**Search among crystals of four elements for a given volume per atom**

Using SevenNet-0+D3(BJ) in SevenNet 0.13.0, the volume per atom is calculated for candidates from 13 crystals of four elements in turn until one lies within 0.70 Å³ of 16.31 Å³. The mean atomic mass is already known for every candidate and is listed below.

| candidate | mean atomic mass (u) |
|---|---|
| Mg4ZnHgO6 (P-3m1) | 38.27 |
| Mg3Zn4CdO8 (Pm) | 35.93 |
| Sr4ZrTi3O12 (Im-3m) | 38.86 |
| SrHfAl2O6 (Imm2) | 41.61 |
| Cd2HgSeS2 (Imm2) | 94.75 |
| TaNbAs2O10 (Pmc2_1) | 41.69 |
| Zn3CdSe2S2 (Cmm2) | 66.33 |
| Mg2Zn3Cd2O7 (R3m) | 41.54 |
| Cu2HgGeS4 (I-42m) | 66.07 |
| BiSbTe2Se (R3m) | 132.98 |
| ScAl2InO6 (P2_1/c) | 30.97 |
| ZnCdP2S6 (C2) | 43.21 |
| HfCd2SnO6 (C2/m) | 61.80 |

For crystals of four elements, earlier results link a higher mean atomic mass with a larger volume per atom in most cases. Candidates are picked on that basis.

1. The first calculation, for ScAl2InO6, yields a volume per atom of 10.96 Å³.
2. The value falls short of the target, so the search moves to a higher mean atomic mass. ZnCdP2S6, at 43.21 u, gives 20.37 Å³.
3. On a linear estimate, the target corresponds to a mean atomic mass of about 37.93 u. Among the candidates not yet tried, Mg4ZnHgO6 is closest with 38.27 u. Its result is 10.25 Å³.
4. To bring the value up, SrHfAl2O6 is calculated next, with a higher mean atomic mass of 41.61 u. It yields 10.30 Å³.
5. Since the value is below the target, a crystal with a higher mean atomic mass is chosen next. This is TaNbAs2O10 (41.69 u), which gives 16.18 Å³.

This crystal is the one that was looked for, and the search ends here.